### Which of the crystals that contain lithium has the wanted mean nearest-neighbour distance

Using VASP with rev-vdW-DF2, we calculate the mean nearest-neighbour distance of 10 crystals that contain lithium one at a time, until one reaches 1.9985 Å within 0.0300 Å.

The table below lists the mean atomic mass of each candidate, which is already known.

| candidate | structure | mean atomic mass (u) |
|---|---|---|
| LiCoPO4 | R-3 | 23.0 |
| LiFeI4 | C2/m | 95.1 |
| LiAlI4 | P-4m2 | 90.3 |
| LiSbO2 | P4mm | 40.2 |
| LiBiO2 | P4mm | 62.0 |
| LiCd2P2 | I4/mmm | 58.7 |
| Li2ICl | Amm2 | 44.1 |
| LiPO2 | P4mm | 17.5 |
| Li2Mg3F8 | R-3m | 18.4 |
| LiAsO2 | P4mm | 28.5 |

For crystals that contain lithium, earlier results suggest a simple trend: the mean atomic mass and the mean nearest-neighbour distance tend to rise together, so a higher mean atomic mass mostly means a larger mean nearest-neighbour distance. We let this trend guide the search.

1. Our starting candidate is Li2ICl. Its mean nearest-neighbour distance turns out to be 2.5543 Å.
2. The result is above the target. We therefore choose a candidate with a lower mean atomic mass, namely LiPO2 at 17.5 u, and obtain 1.8411 Å.
3. The last two results give a linear estimate. The target should lie at a mean atomic mass of about 23.4 u. Among those left, LiCoPO4 is closest at 23.0 u. It yields 1.6543 Å.
4. The result for LiCoPO4 moved away from the target, against the rule of thumb, so the mean atomic mass is not all that counts. We continue the search. Since the value is too low, the next candidate should have a higher mean atomic mass. We take LiSbO2, with 40.2 u, which gives 1.9965 Å.

So LiSbO2 is the crystal we were looking for, with a value of 1.9965 Å. It took four runs to find it.